**A target density among crystals of space group P6_3/m**

The question is which of 12 crystals of space group P6_3/m has a density of 6.49 g/cm³, within 0.20 g/cm³. The density is calculated one candidate at a time with PBE in VASP.

The following table gives the mean atomic mass of all candidates. These values were available before the search.

| candidate | mean atomic mass (u) |
|---|---|
| MoH3 | 24.7 |
| Al6W | 49.4 |
| Nb3Te4 | 112.7 |
| TaH3 | 46.0 |
| In3Mo3Te | 108.6 |
| Ti3Si2 | 40.0 |
| Mg3TiN3 | 23.3 |
| B3C2 | 11.3 |
| Be3Bi | 59.0 |
| Li3B | 7.9 |
| Si3N4 | 20.0 |
| Nb3C | 72.7 |

Earlier results for crystals of space group P6_3/m show that those with a higher mean atomic mass mostly have a higher density. This trend guides the choice of candidates. Candidate one is In3Mo3Te. Its calculated density is 7.69 g/cm³. The value is above the target. The next candidate needs a lower mean atomic mass. Nb3C has 72.7 u and gives 7.94 g/cm³. Contrary to expectation, Nb3C moved the result away from the target. The mean atomic mass is only a rough guide. With the result too high, Al6W is chosen next for its lower mean atomic mass of 49.4 u. It gives 5.18 g/cm³. The target is estimated at a mean atomic mass of about 60.5 u by a straight line through the last two points, and Be3Bi, with 59.0 u, is the closest remaining choice. It gives 6.46 g/cm³. The tolerance is met by this crystal. The search took four runs in total.